Suppose we want the mean nearest-neighbour distance of Mg2SiO4 (Pnma) to be 1.754 Å, give or take 0.001 Å. What pressure is needed? Calculations with PBEsol, using GPAW 26.7.0, will tell us. You cannot pick any setting you like, though. A run can be carried out at 0, 1.5, 3, 4.5 and 6 GPa only.

The first run, at 0 GPa, gives 1.769 Å. At the moment the value is too high. It helps to recall that pressure usually brings the atoms closer together. Following this, we choose 3 GPa, and the result is 1.762 Å.

A straight line through the last two runs reaches the target at about 6.4 GPa. The nearest setting available is 6 GPa, which gives 1.755 Å. This lies within the tolerance, so the search is finished after three runs.